We search 12 crystals of space group Pmm2 for one with a minimum optical phonon frequency of 71.17 cm⁻¹, within 3.00 cm⁻¹, computing candidates one by one with PET-OMat-S in UPET.

Earlier calculations give the bulk modulus of each candidate, listed below.

| candidate | bulk modulus (GPa) |
|---|---|
| TiCo3Ni3W | 217.9 |
| MnFe2Ni8Pt | 168.7 |
| AlTlAsP | 57.0 |
| TaNb3As2P2 | 174.9 |
| MnIrB4 | 276.7 |
| Ni2Pt2WMo3 | 249.1 |
| TaVMo2P4 | 190.5 |
| CuRu3 | 253.9 |
| Ni3Cu2AgSn2 | 125.3 |
| TaGaCd2As4 | 51.8 |
| TaNbPtRu5 | 255.8 |
| HfTiCuBi3 | 73.3 |

Earlier results for crystals of space group Pmm2 show that those with a higher bulk modulus mostly have a higher minimum optical phonon frequency. This guides the choice of candidates.

1. The first candidate is MnFe2Ni8Pt, with a minimum optical phonon frequency of 94.03 cm⁻¹.
2. The value lies above the target. Next is Ni3Cu2AgSn2, whose bulk modulus of 125.3 GPa is lower, and it gives 85.84 cm⁻¹.
3. Too high. Moving to a lower bulk modulus, we try HfTiCuBi3 (73.3 GPa) and get 48.97 cm⁻¹.

A bulk modulus between 73.3 GPa and 125.3 GPa is what the results so far and the search rule ask for. None of the untried candidates has one, so the search closes without a hit. The nearest value was 85.84 cm⁻¹, for Ni3Cu2AgSn2.